## Finding a crystal with a given shear modulus among crystals that contain zinc

Which of 14 crystals that contain zinc has a shear modulus of 54.9 GPa, within 3.0 GPa? We calculated the shear modulus with SevenNet-l3i5 in SevenNet, one candidate at a time. For each candidate, the formation energy is known from earlier calculations, as shown in the following table.

```
candidate            formation energy (eV/atom)
ZnPd6BBi (P-6)                          −0.2821
MgSc2ZnAl2O8 (Imm2)                     −2.9013
Zn3Al2GaIn3O12 (Cm)                     −1.9068
MgZnPI (Pc)                             −0.5634
Zn2CuO3 (C2)                            −1.0384
MnZnTe2 (P312)                          −0.1179
Zn4TeSeS2 (P-4m2)                       −0.6680
MgZnRh4O8 (F-43m)                       −1.0691
NbZn2 (cubic Laves)                     −0.1684
ZnTe (wurtzite)                         −0.4761
MgZnCd2O4 (Amm2)                        −1.4924
Mg3ZnO4 (P4/mmm)                        −2.3530
Zn3CdO4 (Amm2)                          −1.2837
Sc2Zn3O6 (R3m)                          −2.3263
```

Among crystals that contain zinc, a higher formation energy mostly goes with a lower shear modulus, according to earlier results. This trend guided the search.

For ZnTe, the first candidate, the shear modulus is 18.5 GPa. The value is too low. The next candidate, Zn3Al2GaIn3O12, has a lower formation energy of −1.9068 eV/atom and gives 57.9 GPa. This is the crystal that was sought.